## Which of the crystals of space group I4/mmm has the wanted longitudinal speed of sound

The longitudinal speed of sound is to be 3.281 km/s, within 0.200 km/s, for one of 14 crystals of space group I4/mmm. Candidates are calculated singly with PET-OMAD-S, using UPET. The mean atomic mass, already known for each candidate, is listed below.

```
candidate  mean atomic mass (u)
Y2Sc3N5                    38.3
TiH2                       16.6
SrAg2Si2                   71.9
SrFe2P2                    52.3
BaCaPd4P4                  72.7
LuAu2                     189.6
Sc4GaN5                    32.0
ZrTi2C3                    37.2
Al2In                      56.3
Lu3InN4                    87.0
YRu2Ge2                    87.3
Si                         28.1
K2HgO2                     62.2
Zr2TiN3                    45.4
```

Earlier results for crystals of space group I4/mmm show that those with a higher mean atomic mass mostly have a lower longitudinal speed of sound. This guides the choice.

1. The first candidate is SrAg2Si2. Its longitudinal speed of sound comes out at 4.733 km/s.
2. The result is too high, so a crystal with a higher mean atomic mass comes next: YRu2Ge2, with a mean atomic mass of 87.3 u. It gives 5.015 km/s.
3. YRu2Ge2 does not follow the rule of thumb: its result lies further from the target. Other factors besides the mean atomic mass matter, and we continue. Since the value exceeds the target, we choose a higher mean atomic mass: LuAu2 (189.6 u), which gives 3.194 km/s.

This is the crystal we were looking for, so the search ends here.